For MgGeN2 (R3m), the thickness of a film with (11-20) faces is varied until the ionisation energy is 5.16 eV within 0.01 eV. All runs use PBEsol in Quantum ESPRESSO 7.5. The available settings are limited to 4.8, 6.4, 8 and 9.6 Å.

Starting at 8 Å gives 4.99 eV.

The result lies below the target, and a single run gives no direction. The run at 9.6 Å gives 4.91 eV.

The change was in the wrong direction. A run at 4.8 Å yields 5.16 eV.

With 5.16 eV, the run at 4.8 Å meets the target after three runs.